Finding the pressure that gives LiYS2O8 (Amm2) a chosen lattice parameter a

The question here is at which pressure the lattice parameter a of LiYS2O8 (Amm2) reaches 6.451 Å, within 0.010 Å. We answer it with calculations using LDA in VASP 6.6.1. Results can be looked up for the settings 0, 5, 10 and 15 GPa, but not for any intermediate setting.

The first run, at 0 GPa, gives 6.554 Å. We know that pressure usually shortens the lattice parameters. With the value too high, the next run uses 10 GPa and gives 6.368 Å. The last two runs, joined by a straight line, point to about 5.5 GPa. The nearest available setting is 5 GPa. It gives 6.453 Å. The result lies within the tolerance, and no further runs are needed.